The aim is to find the biaxial strain in the (001) plane that brings the volume per atom of Cu3AuSn4 (Pmma) to 19.275 Å³ within 0.040 Å³. We calculate this with PBEsol in VASP 6.6.1. We compute this quantity only at -2, -1, 0, +1 and +2 %.

Starting at -2 %, we obtain a value of 19.181 Å³. The value so far is too low. Since stretching a crystal usually gives it more volume, the next run uses 0 %, which gives 19.479 Å³. A straight line through the last two runs reaches the target at about -1.4 %. The nearest available setting, -1 %, gives 19.299 Å³. The run at -1 % gives 19.299 Å³ and meets the target of 19.275 Å³, after three runs in total.